At which biaxial strain in the (11-20) plane does the strain normal to the plane of WO3 (P6/mmm) reach 0.82 %, within 0.08 %? This is answered with MS-B86bl calculations in VASP 6.6.1. The available settings are -2.4, -1.2, +1.2 and +2.4 %. Runs at other values are not possible.

At +1.2 % the result is −0.37 %. Current value: too low. Because a crystal that is stretched in a plane usually gets thinner across it, the search moves toward −2.4 %. Result: 0.84 %. Since this lies within the tolerance, the setting is accepted and the search ends. For exactly 0.82 %, interpolation between the runs suggests a setting of about −2.34 %.